Finding the right pressure for a target volume per atom of Cs2CdSeSO6 (R3m)

For Cs2CdSeSO6 (R3m), which pressure brings the volume per atom to 18.207 Å³, give or take 0.100 Å³? We find out by running LAK in VASP. In this set of calculations, runs are possible at 0, 1.5, 3 and 4.5 GPa and nowhere in between.

A first run at 4.5 GPa comes out at 17.135 Å³.
So far the result is too low. We know that pressure lowers the volume per atom. That points us to 3 GPa, and this run gives 17.502 Å³.
Going by a straight line through the two latest runs, the target sits at about 0.1 GPa. We run at 0 GPa and obtain 18.520 Å³.
The last two runs, joined by a straight line, point to roughly 0.9 GPa. We take 1.5 GPa, the nearest option, which gives 17.942 Å³.
No setting works here. The settings 0 GPa and 1.5 GPa are neighbours, and the target 18.207 Å³ falls between their results without either being close enough. The best we can do is 1.5 GPa, at 17.942 Å³. Interpolating linearly, the target would be hit at about 0.8 GPa.